Tuning the lattice parameter a of ZrHfCN (P3m1) by share of Zr replaced by Ti

Calculations with PBEsol in VASP 6.6.1 determine the share of Zr replaced by Ti at which the lattice parameter a of ZrHfCN (P3m1) comes to 3.15 Å, within 0.01 Å. The available settings are limited to 0, 33.3, 66.7 and 100 %.

The run at 66.7 % comes first and gives 3.11 Å. This is too low, and one run does not show which way to go. A second run at 0 % gives 3.19 Å. A linear estimate points to roughly 33 %, so the next run is at the nearest setting, 33.3 %. It gives 3.15 Å. The value is close enough to the target, so no further run is needed. The search took three runs.